**Searching among crystals that contain boron for a chosen effective hole mass**

Which of 11 crystals that contain boron has an effective hole mass of 1.15 mₑ, within 0.04 mₑ? Calculations with PBE+D3(BJ) in VASP 6.6.1 are run for one candidate at a time.

The table below lists the band gap for each candidate. These values come from earlier calculations.

```
candidate	structure	band gap (eV)
Sc2AlB3N6	P-6	1.385
AlB3P2N2	Pmm2	0.564
ScB6N7	Fmm2	1.739
AlB6N7	Fmm2	3.206
AlGaB2N4	P-6m2	1.959
AlB2N3	P6_3/mmc	2.387
Ga2InBN4	Cm	1.061
AlB5As3N3	C2	0.940
AlGaBN3	P6_3mc	1.566
InB3N4	P-43m	3.425
AlB3P2N2	P2_1/m	0.932
```

Earlier results for crystals that contain boron show that a larger band gap mostly goes with a larger effective hole mass. This trend guides the choice of candidates. First, AlB3P2N2 (Pmm2) is examined. Its effective hole mass is 0.35 mₑ. Too low a value calls for a larger band gap. The candidate ScB6N7, with 1.739 eV, is calculated next and gives 1.08 mₑ. A linear estimate based on the two most recent results suggests a band gap of about 1.852 eV. The nearest remaining crystal is AlGaB2N4, whose band gap is 1.959 eV. It gives 0.55 mₑ. The rule of thumb fails for AlGaB2N4, whose result lies further from the target. Other factors besides the band gap must play a role. The search proceeds. Since the result is too low, a candidate with a larger band gap is chosen. AlB6N7 has a band gap of 3.206 eV and gives 1.15 mₑ. This crystal is therefore the one sought, and the search ends.